Screening crystals of space group P4/mmm for a target formation energy

The goal is a formation energy of -0.697 eV/atom, within 0.020 eV/atom. We test 10 crystals of space group P4/mmm one by one, using rVV10 in VASP 6.6.1. The volume per atom of the candidates, from earlier calculations, is listed below.

```
candidate  volume per atom (Å³)
CdPbSe2                    27.5
GeSnS2                     23.4
GeSnSe2                    26.4
CdGeSe2                    24.0
GePbSe2                    27.6
GeSnTe2                    31.4
Hg2SeS                     23.8
CdSnSeS                    24.9
Al4Ni3Rh                   12.7
Al4Ni3Ag                   13.3
```

The choice follows a trend from earlier results for crystals of space group P4/mmm: where the volume per atom is larger, the formation energy is mostly higher.

We start with GePbSe2. It gives -0.375 eV/atom.

Too high, so a crystal with a smaller volume per atom is tried: Al4Ni3Ag, at 13.3 Å³, which gives -0.500 eV/atom.

Since the value is too high, we try Al4Ni3Rh. Its volume per atom of 12.7 Å³ is smaller. The result is -0.733 eV/atom.

The search found no matching crystal. Judging by the results and the guiding rule, the wanted volume per atom lies between 12.7 Å³ and 13.3 Å³. The untried candidates all fall outside these limits. Of the computed crystals, Al4Ni3Rh came nearest, at -0.733 eV/atom.